Among 9 films with (010) faces, one with a band gap of 3.3 eV, within 0.1 eV, is sought. The band gap is calculated for one candidate after another with HSE06 in the unnamed plane-wave code. Values of the mean nearest-neighbour distance, obtained in earlier calculations, are given for each candidate in the following table.

```
candidate       crystal structure    film  mean nearest-neighbour distance (Å)
Ba3MoO6(010)                 C2/m   6.0 Å                               2.0987
BaMgF4(010)                Cmc2_1  14.6 Å                               2.0785
MgHgS2(010)                    Cm   4.1 Å                               2.3946
Ag2GeTeS2(010)               Imm2  11.9 Å                               2.3703
MgVO3(010)                   Cmcm  10.1 Å                               1.8075
SrN6(010)                    Fddd   5.7 Å                               1.3676
SrS3(010)                    Aea2   8.1 Å                               2.2894
YS2(010)                     C2/m   6.4 Å                               2.4728
SrCa4O5(010)                 C2/m   3.4 Å                               2.1558
```

Earlier results for films with (010) faces indicate that a larger mean nearest-neighbour distance mostly comes with a smaller band gap, and the candidates are chosen with this in mind.

For Ag2GeTeS2(010), taken first, the band gap is found to be 1.1 eV. As the value is too low, BaMgF4(010) is calculated next, its mean nearest-neighbour distance being smaller at 2.0785 Å. The result is 8.5 eV. With a straight line through the last two results, the target is placed at a mean nearest-neighbour distance of about 2.2835 Å. Of the candidates left, SrS3(010) is nearest, at 2.2894 Å, and the result is 2.6 eV. A mean nearest-neighbour distance of about 2.2644 Å is estimated for the target by a straight line through the last two points. SrCa4O5(010), with 2.1558 Å, comes nearest and yields 3.3 eV. This crystal is therefore the one sought, and the search is ended.